So for Al2AsP (R3m), we're looking for the biaxial strain in the (0001) plane where the volume per atom comes out at 22.2 Å³, within 0.1 Å³. The runs are GFN1-xTB, done in tblite 0.8.0. The choices are 0, +1.2, +2.4 and +3.6 %. Those are the only settings we can run.

At 0 %, the result is 21.4 Å³. That's our starting point. The last value was too low. We know stretching a crystal usually gives it more volume. That tells us the side to search. +2.4 % is next, and it gives 22.2 Å³. That is within the tolerance. We stop here.